The aim is to find the biaxial strain in the (010) plane at which LaLuO3 (Pnma) has a density of 8.213 g/cm³, to within 0.010 g/cm³. Calculations were performed with MACE-MPA-0 using MACE 0.3.16. Calculations are available only at the following settings: -0.8, 0, +0.8 and +1.6 %.

At −0.8 %, the initial calculation yields 8.286 g/cm³. As stretching a crystal usually lowers its density, and the value obtained so far was too high, the search continued with 0 %. The result was 8.217 g/cm³. This value lies within the tolerance of the target, and the search stops after two runs.